At which biaxial strain in its plane does the minimum direct gap of Hg6TeSe2S3 (single layer) reach 1.004 eV, within 0.008 eV? To answer this, calculations with HSE06@PBE in GPAW 26.7.0 are run at several settings. The structures used here were not relaxed with the same method but had been relaxed beforehand with r2SCAN. For this question we are restricted to runs at 0, +0.8, +1.6 and +2.4 %.

The first run, at +0.8 %, gives 0.986 eV.
The value so far lies below the target. Since one run cannot show the direction to go, we try +1.6 % next and obtain 1.026 eV.
Although the target of 1.004 eV lies between the results for +0.8 % and +1.6 %, which are neighbours among the available settings, neither result is within the tolerance, so no setting meets the requirement. The nearest is +0.8 %, giving 0.986 eV. Interpolating linearly between the two suggests that the target would be reached at roughly +1.16 %.